The question for NbV (Cmmm) is at which biaxial strain in the (010) plane its density reaches 7.565 g/cm³, within 0.020 g/cm³. We answer it with MACE-MPA-0 calculations in MACE 0.3.16. The settings available for runs are -2.4, -1.2, 0, +1.2 and +2.4 %, and only those.

At 0 %, the first result is 7.494 g/cm³. So far the result is too low. We know that stretching a crystal usually lowers its density, so that points to -2.4 % as the next setting. It gives 7.674 g/cm³.

The straight line through the two most recent runs hits the target around -0.9 %. At -1.2 %, the nearest available setting, we get 7.577 g/cm³. Done. At -1.2 % the result is 7.577 g/cm³, close enough to 7.565 g/cm³, and it took three runs.